The search covers 14 crystals that contain hafnium and stops at one whose minimum direct gap is 2.3 eV, within 0.2 eV. Calculations use optB88-vdW in CP2K 2026.2, one candidate per run. For each candidate, the volume per atom is already known from earlier calculations:

```
candidate      structure  volume per atom (Å³)
Hf3Se5S               R3                  25.2
HfNCl               R-3m                  16.9
Hf4TeSe7              Cm                  26.6
HfSn3O6           P4/mmm                  14.1
ZrHfS4              C2/m                  22.2
Hf3GeO8             P2/m                  11.8
HfPtSe2S2             Pm                  22.1
Hf2BrN2Cl           Pmm2                  19.9
HfSn2Se3S3            Cm                  25.4
HfNiSn      half-Heusler                  19.3
ZrHf3O8             Amm2                  11.1
HfSiGeN4              Cm                  11.1
HfO2              P2_1/c                  11.4
Hf2TiSiO8          I-4m2                  11.4
```

Among crystals that contain hafnium, a larger volume per atom mostly goes with a smaller minimum direct gap, according to earlier results. This guides the choice of candidates.

The first run, for HfNiSn, yields a minimum direct gap of 1.1 eV.

Since the value is below the target, a crystal with a smaller volume per atom is chosen next. This is HfSn3O6, at 14.1 Å³, and it gives 1.9 eV.

To raise the result, the search moves to a smaller volume per atom, choosing Hf3GeO8 (11.8 Å³). Its result is 2.4 eV.

That is within the tolerance, which ends the search with this crystal.